Which of 10 crystals that contain oxygen has a minimum direct gap of 6.03 eV, within a tolerance of 0.08 eV? To answer this, the minimum direct gap is computed for each candidate in turn with PBE+D3(BJ) in CP2K. Prior to these calculations, the structures were relaxed with PBEsol. The mean atomic mass of each candidate is already known and is listed in the following table.

| candidate | mean atomic mass (u) |
|---|---|
| Ag2CO3 (P2_1/m) | 45.96 |
| CaLiSnHO4 (P2_1) | 28.84 |
| Zn2GaInO5 (P6_3/mmc) | 43.92 |
| LiAg7O4 (C2/m) | 68.84 |
| GaAsO4 (P3_121) | 34.77 |
| InGaZnO4 (R3m) | 44.85 |
| Li2Sn2O5 (Ccc2) | 36.81 |
| SiO2 (P3_221) | 20.03 |
| AlGaIn2O6 (Cm) | 42.23 |
| K2HgO2 (I4/mmm) | 62.16 |

For crystals that contain oxygen, the minimum direct gap has been found in most cases to decrease as the mean atomic mass increases, which informs the selection of the next candidate.

The search begins with InGaZnO4, for which the calculation gives 1.21 eV. Since the value falls short of the target, the search turns to a crystal with a lower mean atomic mass, namely SiO2 (20.03 u). The result is 6.08 eV. With this value the search is complete, as this crystal meets the requirement.